This example shows how to search for the pressure that brings the lattice parameter c of InAgS2 (R-3m) to 18.11 Å, within 0.06 Å. Each run is an r2SCAN calculation in the unnamed plane-wave code. You cannot pick any setting you like, though. A run can be carried out at 0, 4, 8 and 16 GPa only.

Our first calculation is at 0 GPa. The result is 19.27 Å. So far the value is too high. Since pressure usually shortens the lattice parameters, the next setting to try is 4 GPa, which gives 18.89 Å. If we draw a straight line through the last two results, it meets the target at roughly 12.2 GPa. We therefore run at 16 GPa, the closest available setting, and get 18.14 Å. This is within the tolerance, so the search ends here.

To sum up, the following table gathers the runs described so far, listed in the order in which they were done.

| pressure (GPa) | c (Å) |
|---|---|
| 0 | 19.27 |
| 4 | 18.89 |
| 16 | 18.14 |